At which biaxial strain in the (001) plane does the density of Ag2BrCl (Imma) reach 5.94 g/cm³, within 0.01 g/cm³? We answer this with PET-MAD-S 1.6 calculations in UPET. We pick the answer from 0, +1.2, +2.4 and +3.6 %, because those are the only settings we can run.

Our first run uses 0 % and returns 6.01 g/cm³. So far the result is too high. We know that stretching a crystal usually lowers its density, so the next run uses +1.2 % and gives 5.98 g/cm³. From the last two runs, a linear estimate gives about +2.8 %. The nearest setting we can use is +2.4 %, and it gives 5.94 g/cm³. This lies within the tolerance, so the search stops here after three runs.